**Screening crystals that contain scandium for a given minimum direct gap**

Using GPAW with PBE, we calculate the minimum direct gap of 11 crystals that contain scandium one at a time until one comes within 0.10 eV of 0.57 eV. The structures used here come from a prior relaxation with PBE+D3(BJ). The mean atomic mass is already known for each candidate and is listed below.

| candidate | mean atomic mass (u) |
|---|---|
| ScSb3Te4Se2 (Pm) | 107.9 |
| Sc2Sb2Te3S3 (Cm) | 81.2 |
| ScBiO3 (Pmm2) | 60.4 |
| ScInO3 (P3m1) | 41.6 |
| ScAlO3 (P3m1) | 24.0 |
| ScBi2SbTe6 (Cm) | 135.0 |
| ScInTeSe2 (R3m) | 89.1 |
| ScTa2BiSe8 (P2) | 104.0 |
| ScGaO3 (P3m1) | 32.5 |
| ScTaCl8 (P2) | 51.0 |
| YScO3 (P3m1) | 36.4 |

Earlier results for crystals that contain scandium show that those with a higher mean atomic mass mostly have a smaller minimum direct gap, which helps guide the choice here.

1. We begin with ScBiO3, whose minimum direct gap comes out as 1.14 eV.
2. The last result is too high, which points to a crystal with a higher mean atomic mass. For Sc2Sb2Te3S3, with 81.2 u, we get 0.82 eV.
3. A straight line through the last two results puts the target at a mean atomic mass of about 97.5 u. Of the remaining candidates, ScTa2BiSe8 (104.0 u) comes closest, and it gives 0.49 eV.

That settles it: this is the crystal the search set out to find.